### A search over crystals of space group Pm-3m that contain nitrogen for a target Young's modulus

We have 8 crystals of space group Pm-3m that contain nitrogen. We want one with a Young's modulus of 451.41 GPa, give or take 10.00 GPa. Each candidate is calculated separately with LDA in SIESTA 5.4.2.

Here is the mean nearest-neighbour distance of each candidate. We know these from earlier calculations.

```
candidate	mean nearest-neighbour distance (Å)
HfTi3N4	2.14
Nb4C3N	2.21
Sc3AlN	2.35
ZrHf3N4	2.24
Ti4C3N	2.12
YIn3N4	2.34
Sc3InN4	2.25
Zr3HfN4	2.26
```

We can lean on earlier results for crystals of space group Pm-3m that contain nitrogen. In those, the Young's modulus is mostly lower where the mean nearest-neighbour distance is larger. So we pick candidates with that in mind.

The search begins with Sc3AlN. Its Young's modulus is 228.72 GPa. That is too low. So we want a crystal whose mean nearest-neighbour distance is smaller. We take Nb4C3N, with a mean nearest-neighbour distance of 2.21 Å. It gives 524.20 GPa. The last two results define a straight line. That line reaches the target near a mean nearest-neighbour distance of 2.24 Å. So we take ZrHf3N4, at 2.24 Å, and get 449.83 GPa. That is close enough to the target. This crystal is the one, and it took three runs to find.